Matching a required lattice thermal conductivity at 300 K within crystals that contain oxygen

This section searches 12 crystals that contain oxygen for a lattice thermal conductivity at 300 K of 77.4 W/(m K) ± 3.0 W/(m K). Calculations use PET-MAD-S 1.6+D3(BJ) in UPET, one candidate at a time. The following table lists the known mean atomic mass of each candidate.

\begin{tabular}{lrr}
\hline
candidate & structure & mean atomic mass (u) \\
\hline
KNbO3 & R3m & 36.00 \\
MgCO3 & R-3c & 16.86 \\
K2O & antifluorite & 31.40 \\
MgO & P4\_2/mnm & 20.15 \\
SiO2 & rutile & 20.03 \\
LiAlO2 & R-3m & 16.48 \\
HfSiO4 & I4\_1/amd & 45.10 \\
AlInO3 & R32 & 37.96 \\
Ba2HfTiO6 & Fm-3m & 59.70 \\
CaAlPO & P6\_3mc & 28.51 \\
CaAlSbO & P6\_3mc & 51.20 \\
SiSn2PbO8 & Cmmm & 50.06 \\
\hline
\end{tabular}

In earlier results for crystals that contain oxygen, mean atomic mass and lattice thermal conductivity at 300 K mostly move in opposite directions: a higher mean atomic mass means a lower lattice thermal conductivity at 300 K. This informs which candidate is tried. First calculated: Ba2HfTiO6, with a lattice thermal conductivity at 300 K of 7.6 W/(m K). Since the value is below the target, MgO is chosen for its lower mean atomic mass (20.15 u). Result: 77.1 W/(m K). With 77.1 W/(m K), MgO meets the target of 77.4 W/(m K) after two runs.